Calculations with PBEsol, performed in VASP, are used to locate the pressure at which GaInAsP (Pmm2) has a density of 5.07 g/cm³, within 0.01 g/cm³. Calculations are available only at the following settings: 0, 0.5, 1 and 2 GPa.

The search begins at 0 GPa, where the result is 5.03 g/cm³.

It is well established that pressure raises the density. As the current result was too low, the setting 1 GPa was the sensible next choice, and it returned 5.10 g/cm³.

The two latest results, joined by a straight line, suggest about 0.57 GPa. At 0.5 GPa, the closest available value, the calculation gives 5.07 g/cm³.

That meets the target: at 0.5 GPa, the value is 5.07 g/cm³, and the search ends after three runs.